The target is a density of 3.95 g/cm³ for Si6Ge7Sn (R3), with a tolerance of 0.01 g/cm³. The setting varied is biaxial strain in the (0001) plane. Each run is a GFN1-xTB calculation in tblite. The settings that can be computed are -0.8, 0, +0.8 and +1.6 %.

The first run, at -0.8 %, gives 4.03 g/cm³.

The value so far is too high. It is known that stretching a crystal usually lowers its density. The next setting is therefore +0.8 %. It gives 3.95 g/cm³.

That is within the allowed distance from 3.95 g/cm³. The search is complete.